## Which of the sheets that contain sulfur reaches a given electron affinity

Using HSE06 in VASP, we work through 10 sheets that contain sulfur, one at a time, in search of an electron affinity of 3.60 eV within 0.10 eV. A relaxation with PBE+D3(BJ) provides the crystal structures used here. Earlier calculations give the band gap of each candidate, as the following table lists.

```
candidate          form  band gap (eV)
ZrS2           2 layers           1.82
ZnCdP2S6       2 layers           3.25
WMoS4          3 layers           1.59
GaInSeS    single layer           2.28
HfSnSe2S2      2 layers           0.18
HfSnS4         2 layers           1.08
GaS            2 layers           2.85
Hf3TiS8        3 layers           1.40
HfPtS4     single layer           1.59
W3MoS8     single layer           2.46
```

For sheets that contain sulfur, earlier results link a larger band gap to a mostly smaller electron affinity, and the search relies on this link.

For the first candidate, W3MoS8, the calculation yields 3.71 eV.

To bring the result down, we take a crystal with a larger band gap, namely GaS at 2.85 eV. Its result is 3.65 eV.

The result matches the target within the tolerance, which identifies this crystal as the one sought.